The question is at which strain along [0001] under uniaxial stress the mean nearest-neighbour distance of Li3Bi (P6_3/mmc) reaches 2.750 Å, within 0.002 Å. We answer it with PBE calculations in SIESTA. Any run has to use one of -2.4, -1.6, -0.8 and 0 %. Settings in between are not available.

Run one, at 0 %: 2.783 Å.

We are too high at the moment. We know that stretching a crystal usually moves its atoms apart. That points to −0.8 %, which gives 2.774 Å.

From the last two runs, a straight line gives about −2.93 %. Closest available is −2.4 %, which gives 2.751 Å.

That lands within the tolerance around the target 2.750 Å, and we stop.

Laid out in one table, in the order they were done, the runs look like this:

```
strain (%)  mean nearest-neighbour distance (Å)
0                                         2.783
−0.8                                      2.774
−2.4                                      2.751
```